Using pressure to steer Bi2Se3 (R-3m) toward a chosen density

This search concerns Bi2Se3 (R-3m): which pressure gives a density of 8.019 g/cm³, within 0.040 g/cm³? Each run is a PBE+D3(BJ) calculation in GPAW. We can only run the calculations at 0, 1.5, 3 and 6 GPa.

First setting: 0 GPa. Result: 7.742 g/cm³. The value so far is too low. Since pressure raises the density, we move to 3 GPa, which gives 8.224 g/cm³.

The linear estimate from the last two runs puts the target near 1.7 GPa. We run at 1.5 GPa, the closest setting available, and get 8.006 g/cm³. The result matches the target within the tolerance, so we stop here.

The table below lists all runs described above, in the order in which they were made.

| pressure (GPa) | density (g/cm³) |
|---|---|
| 0 | 7.742 |
| 3 | 8.224 |
| 1.5 | 8.006 |